Adjusting biaxial strain in the (110) plane to set the volume per atom of AlCu (P4/mmm)

Calculations with PBE in the unnamed code were used to find the biaxial strain in the (110) plane at which the volume per atom of AlCu (P4/mmm) came to 13.637 Å³, to within 0.040 Å³. Runs were available for -2, -1, 0, +1 and +2 %, and only for these.

The search began at +2 %, which gave 13.851 Å³.

+1 % was run next and gave 13.658 Å³. It lay on the side indicated by physics, since stretching a crystal usually gives it more volume and the value so far had been too high. Since this met the target within the tolerance, the search was complete after two runs.